We want the shortest interatomic distance of BN (zinc blende) to be 1.556 Å, give or take 0.002 Å. The setting we change is the biaxial strain in the plane normal to [001]. Each run is a PBE calculation in the unnamed plane-wave code. Only a fixed set of settings can be run: -1.5, 0, +0.5, +1.5, +2 and +3 %.

At +2 %, the first run gives 1.586 Å. With the value too high, we look to what we know: stretching a crystal usually moves its atoms apart. This points to +0.5 %, which gives 1.574 Å. The linear estimate from the last two runs is about -1.75 %. The nearest setting is -1.5 %. There we get 1.557 Å. Good, that is within the tolerance. No more runs are needed.